### Finding a crystal with a given volume per atom among crystals that contain titanium

We want to find, among 12 crystals that contain titanium, one with a volume per atom of 15.7 Å³, give or take 0.3 Å³. Candidates are calculated one after another with MACE-MPA-0 in MACE 0.3.16. We already have the mean atomic mass for all the candidates. It is given in the table below.

```json
[
  {"candidate": "Sr2ZrTiO6", "structure": "P4/mbm", "mean atomic mass (u)": 41.0},
  {"candidate": "BaTiAlBO6", "structure": "R3", "mean atomic mass (u)": 31.9},
  {"candidate": "TiTa", "structure": "P4/mmm", "mean atomic mass (u)": 114.4},
  {"candidate": "Zr3Ti2N5", "structure": "C2/m", "mean atomic mass (u)": 43.9},
  {"candidate": "Ti2CO", "structure": "R-3m", "mean atomic mass (u)": 30.9},
  {"candidate": "HfTi3Si8", "structure": "Imm2", "mean atomic mass (u)": 45.6},
  {"candidate": "Ti2TaCo8Ni", "structure": "Pmm2", "mean atomic mass (u)": 67.2},
  {"candidate": "Hf3TiN4", "structure": "Cmmm", "mean atomic mass (u)": 79.9},
  {"candidate": "TiV2C2", "structure": "R-3m", "mean atomic mass (u)": 34.8},
  {"candidate": "TiSbTe2Se2", "structure": "Pm", "mean atomic mass (u)": 97.1},
  {"candidate": "Ti2Pt2SiGe", "structure": "P-4m2", "mean atomic mass (u)": 97.8},
  {"candidate": "TiNb3Ru8", "structure": "P-4m2", "mean atomic mass (u)": 94.6}
]
```

Earlier results for crystals that contain titanium show that those with a higher mean atomic mass mostly have a larger volume per atom, which guides the choice.

We start with Ti2Pt2SiGe, which gives 17.5 Å³. The result is too high. Choosing a lower mean atomic mass, we take TiNb3Ru8, whose mean atomic mass is 94.6 u, and get 15.5 Å³. This crystal is the one sought, which ends the search after two runs.